The biaxial strain in the (001) plane at which SrF2 (fluorite) reaches a target mean nearest-neighbour distance

This section records a search for the biaxial strain in the (001) plane that brings the mean nearest-neighbour distance of SrF2 (fluorite) to 2.5286 Å, with a tolerance of 0.0010 Å. All runs use PBE+D3(BJ) in GPAW. Calculations are available only at the following settings: 0, +0.5, +1 and +1.5 %.

The first setting tried is 0 %, and the value there is 2.5212 Å. Because stretching a crystal usually moves its atoms apart, a value that is too low points the search towards +1 %, where the result is 2.5322 Å. Drawing a straight line through the last two results gives about +0.67 % for the target. The run is made at +0.5 %, the nearest available setting, and yields 2.5266 Å. The search ends without a suitable setting. The target of 2.5286 Å lies between the results for the adjacent settings +0.5 % and +1 %, yet both fall outside the tolerance. The closer of the two is +0.5 %, with 2.5266 Å. A straight line between them reaches the target at roughly +0.68 %.